This section searches 11 crystals that contain indium for a crystal with an estimated Vickers hardness of 3.97 GPa, allowing a deviation of 0.10 GPa. Calculations with PBEsol in VASP are carried out for one candidate after another.

Values of the bulk modulus for the candidates are known from earlier calculations and are collected below.

\begin{tabular}{lr}
\hline
candidate & bulk modulus (GPa) \\
\hline
GaIn3Sb4 (Pmm2) & 44.5 \\
Al3InSb4 (P-43m) & 51.0 \\
In4As3N (P-43m) & 67.4 \\
Al5InP6 (Pmm2) & 83.4 \\
Al3InAs4 (P-43m) & 68.0 \\
Al2InP2N (P3m1) & 96.1 \\
Al2Ga3InN6 (R3) & 181.9 \\
AlIn2Sb3 (P3m1) & 46.2 \\
Al3InP4 (P-43m) & 81.6 \\
AlGaIn2As4 (P-42m) & 62.8 \\
Al2InSbP2 (Imm2) & 67.7 \\
\hline
\end{tabular}

For crystals that contain indium, earlier results show a general trend: where the bulk modulus is higher, the estimated Vickers hardness is mostly higher. This trend guides the choice.

The first candidate is Al2InSbP2, whose estimated Vickers hardness comes out as 5.18 GPa. The value exceeds the target. The next choice is Al3InSb4, which has a lower bulk modulus of 51.0 GPa, and the calculation gives 3.98 GPa. The search is complete: Al3InSb4 gives 3.98 GPa, close enough to 3.97 GPa, after two runs.